### Searching crystals that contain carbon for one with the wanted formation energy

The question was which of 10 crystals that contain carbon has a formation energy of -1.1716 eV/atom, to within 0.0500 eV/atom. I calculated the formation energy for one candidate at a time with MACE-MPA-0 in MACE 0.3.16. From earlier calculations, the volume per atom of each candidate is as follows:

| candidate | volume per atom (Å³) |
|---|---|
| Li4CS6O (P31m) | 16.75 |
| Ti3C2 (P6_3/mmc) | 12.60 |
| SiSn3C4 (P-43m) | 14.78 |
| Ti3Nb3Al2C4 (P3m1) | 13.15 |
| Al5Ga5P2C6 (P3m1) | 13.71 |
| LuFeBC (P4mm) | 11.67 |
| K2PtC2 (P-3m1) | 24.35 |
| Ta4Si3C (Pm-3m) | 14.84 |
| HfTaCN (R3m) | 11.39 |
| Si3C (C2) | 15.41 |

I chose candidates with one trend in mind: in earlier results for crystals that contain carbon, those with a larger volume per atom tend to have a higher formation energy.

1. I started with Ti3C2, which came out at -0.7333 eV/atom.
2. Too high, so I moved to a crystal with a smaller volume per atom, namely HfTaCN (11.39 Å³), which gave -1.1912 eV/atom.

This crystal fits the target, so no further candidates needed checking.